Finding the biaxial strain in the (001) plane that gives Ge2SnPbSe4 (Pm) the wanted effective hole mass

This page tracks a search: what biaxial strain in the (001) plane brings the effective hole mass of Ge2SnPbSe4 (Pm) to 0.401 mₑ, to within 0.005 mₑ? The calculations use LDA in the unnamed plane-wave code. The crystal structures used here are relaxed beforehand with rVV10. Only 0, +0.75, +1.5 and +2.25 % are available as settings for the runs.

Starting at 0 %, we obtain 0.336 mₑ. Our first run sits at an extreme setting, and its value comes out too low. Only settings on one side remain, so we try +0.75 % next, which gives 0.375 mₑ. A straight line through the last two points meets the target at roughly +1.25 %. At +1.5 %, the nearest setting, we get 0.403 mₑ. With this result inside the tolerance, the search is complete.